## Finding the strain along [100] under uniaxial stress that gives Y3AlIn4N8 (C222) the wanted minimum direct gap

I looked for the strain along [100] under uniaxial stress that brings the minimum direct gap of Y3AlIn4N8 (C222) to 1.83 eV, within 0.01 eV, using HSE06@PBE in GPAW 26.7.0. Before these calculations, the structures had been relaxed with PBEsol, which is another method. Runs are limited to 0, +1.5, +3 and +4.5 %, and no other settings are available.

I started at 0 % and got 1.78 eV. That first value was too low, and because it came from the setting at the edge of the range, there's just one direction left to try. +1.5 % came next and gave 1.83 eV. That sits within the tolerance of the target, so no further runs are needed. Total: two runs.